The goal is to find which of 12 crystals that contain vanadium has a formation energy of 0.419 eV/atom, within 0.040 eV/atom. The formation energy is calculated with PET-OMat-S in UPET, one candidate at a time.

We begin with known values. The following table gives the mean nearest-neighbour distance of each candidate from earlier calculations.

| candidate | structure | mean nearest-neighbour distance (Å) |
|---|---|---|
| VCo2 | Immm | 2.4944 |
| V3Al3As8 | R3 | 2.4750 |
| V2N | P-31m | 1.9970 |
| TaV2N3 | P-6m2 | 2.1120 |
| V3CdN | Pm-3m | 2.1768 |
| VMnSi2 | P2_1 | 2.3432 |
| HfVW2Si4 | Pm | 2.4941 |
| LaVMo2 | P2/m | 2.6131 |
| ZrHfV2H8 | R-3m | 1.8830 |
| Ti3VSi3Ge | Pm | 2.4891 |
| YV3Mn3Ge6 | P6mm | 2.5704 |
| VNiSi | half-Heusler | 2.3684 |

Among crystals that contain vanadium, a larger mean nearest-neighbour distance mostly goes with a higher formation energy. This is known from earlier results. It helps us choose the next candidate.

1. The first candidate is HfVW2Si4. Its formation energy comes out as −0.258 eV/atom.
2. The last result is below the target. So I looked for a larger mean nearest-neighbour distance. LaVMo2 has a mean nearest-neighbour distance of 2.6131 Å and gives 0.446 eV/atom.

The target of 0.419 eV/atom is met within the tolerance. The search over crystals took two runs.